Aim: find which of 8 crystals of space group Pm that contain nitrogen has an estimated Vickers hardness of 3.0 GPa, within 0.3 GPa. The estimated Vickers hardness is calculated with SevenNet-l3i5 in SevenNet, one candidate at a time. For each candidate, earlier calculations provide the formation energy. These values are listed below.

```
candidate	formation energy (eV/atom)
Al4PN3	-1.02
AlGa3PN3	-0.43
Al2Ga3InN6	-0.67
Si2Ge3SnN8	-0.28
GaInAsN	-0.01
Al2Ga2PN3	-0.63
Al3GaPN3	-0.83
GaIn3As2N2	0.07
```

Earlier results for crystals of space group Pm that contain nitrogen show a trend. Those with a higher formation energy mostly have a lower estimated Vickers hardness. This guides the choice of candidates. The search starts with Si2Ge3SnN8. Result: 10.4 GPa. This is too high. The next choice is GaIn3As2N2, whose formation energy is higher, at 0.07 eV/atom. It gives 2.8 GPa. This crystal meets the target. The search is complete.